Finding the biaxial strain in the (001) plane that gives AlInSbP (Pmm2) the wanted in-plane stress

Problem: at which biaxial strain in the (001) plane does the in-plane stress of AlInSbP (Pmm2) reach -0.88 GPa, to within 0.20 GPa? We answer this with PBE calculations in VASP 6.6.1. Keep in mind that calculations are available only at -2, -1, +1 and +2 %, so the answer has to be one of these settings.

At -2 %, the first calculation yields -1.77 GPa.
So far the result is too low. Recall that more stretching needs more tensile stress. Following that, we try -1 % next and obtain -0.86 GPa.
The target is met within the tolerance, and the search is complete.